Among 11 crystals that contain barium, we seek one whose formation energy is -0.4187 eV/atom, to within 0.1000 eV/atom. Each candidate is calculated in turn with r2SCAN, using VASP 6.6.1.

We begin from the values of volume per atom found in earlier calculations, which are given for each candidate in the table.

| candidate | structure | volume per atom (Å³) |
|---|---|---|
| BaCaZrNbO6 | Amm2 | 13.900 |
| BaCd | CsCl type | 37.842 |
| BaH2 | Pnma | 18.428 |
| BaZrTiSnO6 | P4mm | 14.022 |
| BaSrHfSnO6 | P2/m | 13.947 |
| Ba3CaNb2O9 | P6_3/mmc | 15.594 |
| BaCaF4 | R-3m | 16.752 |
| Ba2SrTi3O9 | Pm | 12.631 |
| BaSi2 | R-3m | 26.474 |
| BaRh2P2 | I4/mmm | 19.823 |
| Ba2MnCoO6 | P-3m1 | 13.384 |

Among crystals that contain barium, a larger volume per atom has mostly gone together with a higher formation energy in earlier results. We use this tendency to choose among the candidates.

The first candidate is Ba3CaNb2O9. Its formation energy comes out as -3.2724 eV/atom. As the result is too low, we proceed to BaSi2, whose volume per atom of 26.474 Å³ is larger. The calculation gives -0.3644 eV/atom. The value is within the tolerance of the target, and this crystal is the one sought.